We screened 17 point defects in crystals that contain carbon for a change in volume per atom of 3.82 %, within 0.40 %, by calculating one candidate at a time with PBEsol in VASP. Prior calculations supplied the distance to the site's neighbours for the candidates, which is tabulated as follows.

| candidate | crystal structure | defect | mean distance to neighbours (Å) |
|---|---|---|---|
| TiTa2Nb3C6 | Pm | 16.7% Cl | 2.54 |
| Si5Ge2C3 | Cm | Al-doped, cell of 30 atoms | 2.07 |
| TiNbAlC | P-3m1 | Mo-doped, cell of 32 atoms | 2.10 |
| Hf4BC3 | Pm-3m | F-doped, cell of 32 atoms | 2.39 |
| Ag2CO3 | P2_1/m | Pb-doped, cell of 36 atoms | 2.42 |
| HfTi2CN2 | Immm | 25% Bi | 2.39 |
| Ti4Al2CN | P-3m1 | 12.5% Ga | 2.91 |
| Sc8CN3 | R-3m | Ta-doped, cell of 24 atoms | 2.14 |
| TaSi4C5 | P3m1 | Ge-doped, cell of 40 atoms | 1.96 |
| ZrHf2CN2 | P3m1 | S-doped, cell of 24 atoms | 2.44 |
| Hf4C3N | Cmmm | S-doped, cell of 32 atoms | 2.45 |
| Ti2Si3C5 | R3m | 25% In | 2.18 |
| SiC | P6_3mc | 4.17% N | 1.91 |
| Si3GeC2 | I-4m2 | Sb-doped, cell of 30 atoms | 2.19 |
| Ta4CN | P-3m1 | Mo-doped, cell of 24 atoms | 2.14 |
| Zr3TaAl2C2 | P3m1 | O-doped, cell of 32 atoms | 2.27 |
| Hf3CN2 | P-3m1 | S-doped, cell of 24 atoms | 2.44 |

Previous results on point defects in crystals that contain carbon showed the distance to the site's neighbours and the change in volume per atom mostly rising together, those with a larger distance to the site's neighbours having a larger change in volume per atom. This guided the search.

The calculation for TiTa2Nb3C6 with 16.7% Cl, the first candidate, yielded 8.89 %. Since the value exceeded the target, the next candidate was chosen with a smaller distance to the site's neighbours. The calculation for Sb-doped Si3GeC2 (2.19 Å) yielded 3.56 %. This value fell within the tolerance, so the crystal was accepted and the search was concluded.